The task is to find the pressure that brings the volume per atom of Hf3TiO8 (P-4m2) to 11.03 Å³ within 0.04 Å³. To this end, calculations were performed with PBE in Quantum ESPRESSO 7.5. Only the settings 0, 4, 8, 12 and 16 GPa are open to calculation in the present work.

The initial run was made at 8 GPa and produced 10.58 Å³. The value obtained so far is too low. Since pressure lowers the volume per atom, the next run was made at 4 GPa, which gives 10.80 Å³.

A linear estimate from the last two results places the target at about -0.2 GPa. The run was made at 0 GPa, the closest setting available, and yielded 11.05 Å³. The search is therefore complete, having required three runs in total.

The runs described above are listed below in the order in which they were carried out.

```
pressure (GPa)  volume per atom (Å³)
8                              10.58
4                              10.80
0                              11.05
```